Of 13 crystals of space group Pmn2_1 that contain silicon, the aim was to identify one with a density of states near the Fermi level of 0.134 states/eV per atom, to within 0.010 states/eV per atom. The density of states near the Fermi level was obtained with PBE in Quantum ESPRESSO 7.5, candidate by candidate. Before these calculations, the structures had been relaxed using PBEsol. The following table lists the known mean atomic mass of each candidate.

| candidate | mean atomic mass (u) |
|---|---|
| FeCuSi2 | 43.89 |
| Zr2SiGe | 70.79 |
| ZrTiSi2 | 48.82 |
| ZrHfSi2 | 81.47 |
| PdPtSi2 | 89.42 |
| NiCuSi2 | 44.60 |
| TiMoSi2 | 50.00 |
| NiPdSiGe | 66.46 |
| PtIrSi2 | 110.87 |
| CoCuSi2 | 44.66 |
| ZrNiSi2 | 51.52 |
| NiPdSi2 | 55.32 |
| Ru2SiGe | 75.71 |

For crystals of space group Pmn2_1 that contain silicon, a higher mean atomic mass had mostly coincided with a lower density of states near the Fermi level in earlier results, so candidates were selected with this in mind.

The search began with Zr2SiGe, which gave 0.243 states/eV per atom.

Since the result was too high, the next candidate was chosen with a higher mean atomic mass. This was PdPtSi2 (89.42 u), which gave 0.254 states/eV per atom.

For PdPtSi2 the result went the wrong way, which showed that the mean atomic mass alone did not determine the outcome. The search was nevertheless continued. To bring the value down, the search moved to a higher mean atomic mass: PtIrSi2, with 110.87 u, gave 0.130 states/eV per atom.

This crystal met the target within the tolerance, which concluded the search after three runs.